## Finding the biaxial strain in the (001) plane at which Zr3HfIn6Au6 (I-42m) reaches a wanted density

We look for the biaxial strain in the (001) plane at which Zr3HfIn6Au6 (I-42m) has a density of 12.143 g/cm³ (to within 0.010 g/cm³), using r2SCAN in the unnamed plane-wave code. Runs can be performed at -2.4, -1.6, -0.8 and 0 %, but not at any intermediate setting.

The first calculation, at 0 %, yields 12.056 g/cm³.
The value we have is too low, and stretching a crystal usually lowers its density. This places the next run at −0.8 %, which returns 12.140 g/cm³.
This matches the target of 12.143 g/cm³ within the tolerance, so the search ends.